The task was to find the pressure at which the lattice parameter a of Y3AlO6 (R3) reached 5.4981 Å, within 0.0030 Å. This was determined with r2SCAN calculations in VASP. Only the settings 0, 3, 6, 9 and 12 GPa were available for runs.

The first run, at 0 GPa, gave 5.5382 Å. It was known that pressure usually shortens the lattice parameters. As the current value was too high, the search moved to 6 GPa, which gave 5.4992 Å. This was within the tolerance, and the search ended after two runs.